### Search over strain along [0001] under uniaxial stress for a set mean nearest-neighbour distance in Te (P3_221)

This search looks for the strain along [0001] under uniaxial stress giving Te (P3_221) a mean nearest-neighbour distance of 2.8858 Å, with a tolerance of 0.0008 Å. Each run is a PBE calculation in GPAW 26.7.0. Runs can only be done at 0, +1.2, +2.4 and +3.6 %. Nothing in between is available.

A first calculation at +3.6 % comes out at 2.9014 Å.
Because stretching a crystal usually moves its atoms apart, and the current value is too high, +1.2 % is the setting to try next. It gives 2.8907 Å.
Drawing a straight line through the last two points puts the target near +0.1 %. We run the nearest available setting, 0 %, and get 2.8854 Å.
Inside the tolerance, so no further runs are needed. Three runs in all.

All runs so far, in the order they were made:

| strain (%) | mean nearest-neighbour distance (Å) |
|---|---|
| 3.6 | 2.9014 |
| 1.2 | 2.8907 |
| 0 | 2.8854 |